Question: at which biaxial strain in the (001) plane does the density of WMoO6 (P4mm) come to 5.714 g/cm³, within 0.006 g/cm³? I answer it with PBEsol calculations in VASP 6.6.1. Runs are possible at -3, -2, -1 and 0 % only.

I begin with 0 % and get 5.596 g/cm³. So far the result is too low. I know that stretching a crystal usually lowers its density. That points to -1 %, and there I got 5.651 g/cm³. From a straight line through the last two runs: about -2.1 %. Next run at -2 %, the closest I can use. Result: 5.694 g/cm³. Right way, too small a step. I try -3 %, which gives 5.713 g/cm³. This is close enough to 5.714 g/cm³. The search ends after four runs.